### Screening sheets that contain vanadium by work function

Which of the 12 sheets that contain vanadium has a work function of 4.91 eV, within 0.04 eV, is found by calculating candidates in turn with PBEsol in the unnamed plane-wave code. From earlier calculations, the mean nearest-neighbour distance of every candidate is known. The values are:

| candidate | mean nearest-neighbour distance (Å) |
|---|---|
| VClO | 2.078 |
| VCr2Te4Se2 | 2.522 |
| ZrVS4 | 2.403 |
| VCr2Te4S2 | 2.408 |
| VNi3Te8 | 2.546 |
| VWTe4 | 2.670 |
| ZrTiVS6 | 2.389 |
| VWSe4 | 2.485 |
| VMoS4 | 2.346 |
| HfTiVS6 | 2.389 |
| VWS4 | 2.348 |
| VSe2 | 2.457 |

Within sheets that contain vanadium, earlier results show that candidates with a larger mean nearest-neighbour distance mostly have a smaller work function. The next candidate is chosen accordingly.

The search begins with VWSe4, which gives 5.37 eV. The value is above the target. The next candidate, VWTe4, has a larger mean nearest-neighbour distance of 2.670 Å and yields 4.90 eV. The result is within the tolerance, so this is the crystal that was looked for.